At which share of Al replaced by B does the density of Al5GaAs6 (Cm) come to 4.5 g/cm³, within 0.1 g/cm³? I settle this with PET-OMat-S calculations in UPET. My calculations are restricted to the settings 0, 20, 60, 80 and 100 %, so I cannot evaluate any value in between.

At 0 %, the first calculation yields 3.8 g/cm³. The first run, at the extreme end of the available settings, gave a result that was too low, so only the settings on one side of it remain. I continue with 60 %, which gives 4.5 g/cm³. This is close enough to 4.5 g/cm³, so no further run is needed.